Goal: find which of 9 crystals of two elements has a density of 1.326 g/cm³, within 0.200 g/cm³. Candidates are calculated one at a time with LDA in VASP.

The candidates and their known mean atomic masses are listed below.

```
candidate,structure,mean atomic mass (u)
CuO,P4/nmm,39.77
ScZn,CsCl type,55.17
BeTe,Imm2,68.31
WP,Pnma,107.41
NiSi,rock salt,43.39
KF,rock salt,29.05
ZrN,rock salt,52.62
LiMg,P-3m1,15.62
LiCl,rock salt,21.20
```

Among crystals of two elements, a higher mean atomic mass has mostly gone with a higher density in earlier results, and the choice follows this.

Starting with KF, we obtain a density of 2.793 g/cm³.

This is too high, so next is a crystal with a lower mean atomic mass: LiMg, with 15.62 u. It gives 1.287 g/cm³.

This crystal fits the target within tolerance, so the search stops here.